# Tuning the in-plane stress of Si2GeSn3N8 (C2) through the biaxial strain in the (001) plane

The aim here is to find the biaxial strain in the (001) plane at which Si2GeSn3N8 (C2) has an in-plane stress of 4.279 GPa, to within 0.500 GPa, using PBEsol in GPAW 26.7.0. We can run calculations at -1.5, -0.75, +0.75 and +1.5 %, and at no other settings.

Our first run is at -0.75 % and gives -2.290 GPa. It is well established that more stretching needs more tensile stress. With the current value too low, the sensible next choice is +0.75 %, and it yields 2.249 GPa. A straight line through the last two runs reaches the target at about +1.42 %. The nearest available setting is +1.5 %, which gives 4.453 GPa. This meets the tolerance, and the search ends here, having taken three runs in total.